We want a crystal with a minimum direct gap of 4.497 eV, within 0.200 eV, from a list of 12 crystals that contain indium. Method: GLLB-SC, program: GPAW 26.7.0, one candidate per run. Structures come from an earlier relaxation with PBEsol.

For guidance, the mean atomic mass of each candidate, already known:

\begin{tabular}{lrr}
\hline
candidate & structure & mean atomic mass (u) \\
\hline
GaIn2AsP2 & Imm2 & 73 \\
AlIn3As4 & P-4m2 & 84 \\
ScGa2InO6 & P-3m1 & 40 \\
AlGa2InAs4 & P-4m2 & 73 \\
TaInO4 & I4\_1/amd & 60 \\
Al3Ga2InP6 & Pm & 43 \\
ScInN2 & C2/m & 47 \\
ScIn3O6 & R3 & 49 \\
AlIn5N6 & Cm & 57 \\
Sc2GaInO6 & R3 & 37 \\
Al2In2As3P & Cm & 67 \\
GaInO3 & R32 & 47 \\
\hline
\end{tabular}

For crystals that contain indium, past results show mean atomic mass and minimum direct gap mostly moving in opposite directions: a higher mean atomic mass, a smaller minimum direct gap. That steers the search. Starting with Al2In2As3P: 1.789 eV. Below target. Next is GaInO3, with a lower mean atomic mass (47 u). Result: 3.656 eV. A straight line through the last two results puts the target at a mean atomic mass of about 38 u. Of those left, Sc2GaInO6 (37 u) is closest, and it gives 6.501 eV. Going by a linear estimate, the target sits at a mean atomic mass of about 44 u. We ran Al3Ga2InP6 (43 u), the closest left, and got 2.609 eV. Drawing a straight line through the two latest points suggests a mean atomic mass near 40 u. So next is ScGa2InO6 (40 u): 4.436 eV. That settles it: this is the crystal we were looking for.